Here, 13 crystals that contain nickel are candidates. One of them should have a maximum zone-centre phonon frequency without LO shift of 208.88 cm⁻¹, within 9.00 cm⁻¹. The candidates are calculated one by one with LDA, using SIESTA 5.4.2.

The mean nearest-neighbour distance of each candidate is known from earlier calculations. The values are listed below.

| candidate | mean nearest-neighbour distance (Å) |
|---|---|
| Al2NiRh (P4/mmm) | 2.4911 |
| FeNi3 (Cu3Au type) | 2.4374 |
| In2NiSn (Heusler) | 2.9665 |
| NiAg (WC type) | 2.6461 |
| NiPd2Sn (P4/mmm) | 2.7271 |
| Al6Ni2Ru (P-3m1) | 2.4219 |
| NiCuPdSn (Pmmm) | 2.6260 |
| NbNiSi (half-Heusler) | 2.4173 |
| NiSi2 (fluorite) | 2.3220 |
| TiNiSi4 (R-3m) | 2.3383 |
| NiF2 (rutile) | 1.9442 |
| Al2NiCu (P4/mmm) | 2.4722 |
| NiPt2Sn (P4/mmm) | 2.7487 |

For crystals that contain nickel, earlier results indicate that a larger mean nearest-neighbour distance mostly goes with a lower maximum zone-centre phonon frequency without LO shift. The candidates are chosen with this in mind.

1. The first choice is NiSi2, with a result of 343.16 cm⁻¹.
2. Too high a value is found. Next comes NiAg, whose mean nearest-neighbour distance is larger, at 2.6461 Å. The result is 256.36 cm⁻¹.
3. The last two results are joined by a straight line. It meets the target near a mean nearest-neighbour distance of 2.8234 Å. So NiPt2Sn is taken, at 2.7487 Å, and gives 210.69 cm⁻¹.

With this crystal, the search is complete after three runs.